The search covers 16 point defects in crystals that contain oxygen, with the aim of finding a defect formation energy of 8.918 eV (tolerance 0.300 eV). Candidates were calculated one after another with r2SCAN in VASP 6.6.1. The candidates and their outward shifts of the neighbours, as obtained in earlier calculations, are as follows.

| candidate | crystal structure | defect | mean outward shift of neighbours (Å) |
|---|---|---|---|
| Mg2ZnO3 | P-3m1 | O vacancy (next to 6 Mg), cell of 23 atoms | 0.014 |
| LaYAl2O6 | Imm2 | Al-on-Y antisite, cell of 40 atoms | −0.304 |
| Si3SnO8 | Cmmm | O vacancy (next to 3 Si), cell of 23 atoms | 0.000 |
| MgO2 | Pa-3 | Mg vacancy, cell of 23 atoms | 0.107 |
| GeO2 | P4_12_12 | O vacancy, cell of 23 atoms | −0.283 |
| Ba2ZnMoO6 | Fm-3m | Zn-on-Mo antisite, cell of 40 atoms | 0.140 |
| Bi2SeO2 | I4/mmm | Bi vacancy, cell of 24 atoms | 0.175 |
| ScAl2InO6 | R3 | Al vacancy (site 2 of 2), cell of 39 atoms | 0.205 |
| Al3InO6 | R3 | Al vacancy (site 2 of 3), cell of 39 atoms | 0.205 |
| SiGe2SnO8 | Cmmm | O vacancy (next to 1 Ge, 1 Si and 1 Sn), cell of 23 atoms | −0.064 |
| Al2SnPbO6 | R3 | Sn vacancy, cell of 39 atoms | 0.218 |
| BaSr2Ti3O9 | P-3m1 | Sr vacancy, cell of 29 atoms | 0.035 |
| ScInSi2O7 | C2 | O vacancy (site 4 of 4), cell of 32 atoms | −0.163 |
| Zr2HfTiO8 | Cmm2 | O vacancy (site 2 of 4), cell of 23 atoms | −0.050 |
| Ti3NbO8 | Cmmm | Ti vacancy (site 2 of 2), cell of 23 atoms | 0.135 |
| Mg4ZnCdO6 | P2/m | O vacancy (site 2 of 4), cell of 23 atoms | −0.034 |

Among point defects in crystals that contain oxygen, a larger outward shift of the neighbours has mostly gone with a higher defect formation energy in earlier results, and the selection was made accordingly.

Starting with the O vacancy in SiGe2SnO8, the defect formation energy comes out as 4.900 eV. Since the value falls short of the target, the Ti vacancy in Ti3NbO8 was taken next because of its larger outward shift of the neighbours of 0.135 Å. The result is 10.089 eV. Connecting the last two results by a straight line gives an outward shift of the neighbours of about 0.090 Å for the target. The next candidate, the Mg vacancy in MgO2 (0.107 Å), gives 8.930 eV. This crystal meets the criterion, and the search stops here.